There are 14 crystals that contain mercury to choose from. We want one whose minimum direct gap is 0.337 eV, within 0.050 eV, and we calculate one candidate at a time with SCAN in VASP. These results rest on structures relaxed with PBEsol, which is another method than the one used here. The table below gives the mean atomic mass of each candidate, which is known in advance.

| candidate | structure | mean atomic mass (u) |
|---|---|---|
| GaAgHg2S4 | Pmn2_1 | 88.4 |
| Cd4HgTe5 | Cm | 128.8 |
| HgS | P3_221 | 116.3 |
| Hg2Pb2Te3Se | Pm | 159.7 |
| Cs2HgS2O6 | R-3m | 57.0 |
| Cd4HgS5 | Cm | 81.1 |
| Cd4HgSe5 | Cm | 104.5 |
| MgHgO2 | P-4m2 | 64.2 |
| Cd3HgTe4 | P-43m | 131.0 |
| BaHgTe2 | R-3m | 148.3 |
| ZnCd2Hg2S5 | Imm2 | 85.2 |
| Ta2Hg2O7 | Fd-3m | 79.6 |
| ZnCd2Hg2Te5 | Imm2 | 132.9 |
| Zn3Cd3HgSe7 | R3m | 91.9 |

For crystals that contain mercury, earlier results suggest a pattern. Where the mean atomic mass is higher, the minimum direct gap is mostly smaller. We let this guide the search.

The search opens with GaAgHg2S4, whose minimum direct gap turns out to be 0.456 eV. Too high. To bring the value down, we move to a higher mean atomic mass. The next candidate is Cd4HgSe5 with 104.5 u, and it gives 0.540 eV. This is a setback. Cd4HgSe5 lands further from the target, contrary to the rule of thumb, which shows that the mean atomic mass is not the only factor. We keep searching. We are above the target, so the next crystal should have a higher mean atomic mass. HgS fits, with 116.3 u, and gives 1.291 eV. With HgS we moved away from the target, not toward it. The mean atomic mass is a guide, not a rule, so the search continues. We are above the target, so the next crystal should have a higher mean atomic mass. Hg2Pb2Te3Se fits, with 159.7 u, and gives 0.337 eV. That is close enough to 0.337 eV, and the search ends with this crystal.